**Worked example: the biaxial strain in the (001) plane at which Al4CuRu (P4/mmm) reaches a given volume per atom**

Worked exercise: using PBEsol in SIESTA, determine the biaxial strain in the (001) plane for which the volume per atom of Al4CuRu (P4/mmm) equals 17.2 Å³ to within 0.1 Å³. Only the settings -1, 0, +1 and +2 % can be computed. Intermediate values are not available.

Starting at 0 %, the result is 16.6 Å³. It is known that stretching a crystal usually gives it more volume. With the present result too low, that points us towards +1 %, and the calculation there gives 16.9 Å³.

A straight line through the last two runs reaches the target at about +2.0 %. The nearest available setting is +2 %, which gives 17.2 Å³. The value is now close enough to 17.2 Å³, and no further runs are needed.